The question here is what share of Hg replaced by Pb brings the lattice parameter a of HgSe (zinc blende) to 6.311 Å, within 0.030 Å. Runs with PBEsol in VASP are used to find it. Within this data set, results can only be looked up at 0, 25, 50, 75 and 100 %.

The search starts at 50 %, where the result is 6.466 Å. This is too high. With one run it is not yet clear which way to go, so a second run is made at 75 %. It gives 6.626 Å. Drawing a straight line through the last two results puts the target near 26 %. The closest setting that can be used is 25 %, and it gives 6.305 Å. This is within the tolerance, and the search ends after three runs.